Which of 11 crystals that contain titanium has a maximum zone-centre phonon frequency without LO shift of 240.20 cm⁻¹, within 20.00 cm⁻¹? The maximum zone-centre phonon frequency without LO shift is calculated for one candidate at a time with SevenNet-l3i5 in SevenNet 0.13.0. Earlier calculations give the following volumes per atom for the candidates.

| candidate | structure | volume per atom (Å³) |
|---|---|---|
| Sc3TiO6 | P-62m | 14.3 |
| TiVN2 | Pmm2 | 9.2 |
| Ba2SrTi3O9 | P-3m1 | 12.8 |
| Ti2Cr2MoN5 | R3m | 9.4 |
| HfTi3VN5 | R3m | 9.8 |
| La2TiNiO6 | P4/mmm | 12.2 |
| Ti6PdIr | P-6m2 | 16.3 |
| Ti3Al4Ni2 | C222 | 15.2 |
| Sr2TiRuO6 | I4/m | 12.4 |
| TiCo2RuSi8 | P4/mmm | 14.4 |
| TiBiO3 | R-3c | 12.4 |

In earlier results for crystals that contain titanium, those with a larger volume per atom mostly showed a lower maximum zone-centre phonon frequency without LO shift. Candidates are chosen with this in mind.

1. The first calculation, of La2TiNiO6, yields 657.34 cm⁻¹.
2. The value is too high. Ti6PdIr is calculated next, because its volume per atom of 16.3 Å³ is larger. The result is 211.81 cm⁻¹.
3. A straight line through the last two results puts the target at a volume per atom of about 16.0 Å³. Of those left, Ti3Al4Ni2 comes nearest (15.2 Å³) and gives 344.49 cm⁻¹.

The results so far and the search rule place the sought crystal at a volume per atom between 15.2 Å³ and 16.3 Å³, but none of the remaining candidates falls in this range. The closest result, 211.81 cm⁻¹, was obtained for Ti6PdIr.